Matching a wanted mean nearest-neighbour distance across crystals of space group C2/m

The task: find one of 11 crystals of space group C2/m whose mean nearest-neighbour distance is 2.48 Å, within 0.04 Å. We calculate candidates one by one with r2SCAN in VASP 6.6.1. We already know the mean atomic mass for each candidate:

```
candidate,mean atomic mass (u)
Ta3CN2,97
Y3In4N7,59
Ge4TeSeS2,70
Cd2HgC3N6,45
CuAu3Sn4,141
V3MoSe8,73
W5Te8,149
Na3YIn2S6,48
YSc2AlInN5,39
TaAlO4,45
In2SiGeO7,40
```

Earlier data on crystals of space group C2/m show a trend. Those with a higher mean atomic mass mostly also have a larger mean nearest-neighbour distance. We let this trend guide the search.

Candidate one is Y3In4N7. The calculation gives 2.35 Å. This is too low. So we pick a crystal with a higher mean atomic mass: V3MoSe8, with 73 u. It gives 2.51 Å. This crystal fits the target of 2.48 Å. We end the search here.